Candidates: 12 gallium-doped crystals. Target change in volume per atom: 0.653 %, within 0.080 %. Method: r2SCAN in VASP 6.6.1, one candidate at a time. Earlier calculations supply the distance to the site's neighbours for each candidate. The table below gives them.

| candidate | crystal structure | defect | mean distance to neighbours (Å) |
|---|---|---|---|
| SiC | Cm | Ga-doped, cell of 30 atoms | 2.001 |
| Si7Ge | P2_1/m | Ga-doped, cell of 32 atoms | 2.392 |
| Ti2NbAl9 | C2/m | Ga-doped, cell of 24 atoms | 2.817 |
| GeTe | R3m | Ga-doped, cell of 32 atoms | 3.038 |
| Pd2Si | antifluorite | Ga-doped, cell of 24 atoms | 2.524 |
| Ge2SiN4 | P2_1/m | Ga-doped, cell of 28 atoms | 1.887 |
| ZnCdSe2 | P3m1 | Ga-doped, cell of 32 atoms | 2.576 |
| MoSiC2 | R3m | Ga-doped, cell of 28 atoms | 2.066 |
| WMoSi4 | P2 | Ga-doped, cell of 36 atoms | 2.642 |
| Al3BiSbAs | P3m1 | Ga-doped, cell of 24 atoms | 2.598 |
| SiO2 | P4_2/mnm | Ga-doped, cell of 24 atoms | 1.912 |
| Mg2Cd3Ag3 | P-6m2 | Ga-doped, cell of 24 atoms | 2.961 |

For gallium-doped crystals, distance to the site's neighbours and change in volume per atom tend to move in opposite directions. Earlier results show a larger distance to the site's neighbours mostly paired with a smaller change in volume per atom. This steers the choice.

Candidate one is Ga-doped Al3BiSbAs. Result: −0.165 %. The result is too low. Next is Ga-doped Pd2Si, with a smaller distance to the site's neighbours (2.524 Å). It gives 0.653 %. This is the crystal sought. The search ends.